**Searching crystals of space group Pnma that contain oxygen for a target minimum direct gap**

For 12 crystals of space group Pnma that contain oxygen, PBEsol calculations in SIESTA 5.4.2 determine the minimum direct gap one crystal at a time until one matches 3.519 eV within 0.100 eV.

The table below shows the formation energy of each candidate, as found in earlier calculations.

| candidate | formation energy (eV/atom) |
|---|---|
| Sr2WO5 | -2.94 |
| MgSnO3 | -2.08 |
| AlGaO3 | -2.45 |
| MgSiO3 | -2.80 |
| ZrO2 | -3.38 |
| Al2O3 | -2.83 |
| BaO2 | -2.12 |
| ZnGeO3 | -1.55 |
| NaTaO3 | -2.79 |
| WPb2O5 | -1.80 |
| MgHfO3 | -3.28 |
| Ba2WO5 | -2.93 |

Earlier results for crystals of space group Pnma that contain oxygen show that those with a higher formation energy mostly have a smaller minimum direct gap. This guides the choice among the candidates.

AlGaO3 comes first and gives a minimum direct gap of 2.739 eV. That is too low, so the next candidate has a lower formation energy: Al2O3, at -2.83 eV/atom. It gives 3.495 eV. That matches the target of 3.519 eV within the tolerance, and the search ends after two runs.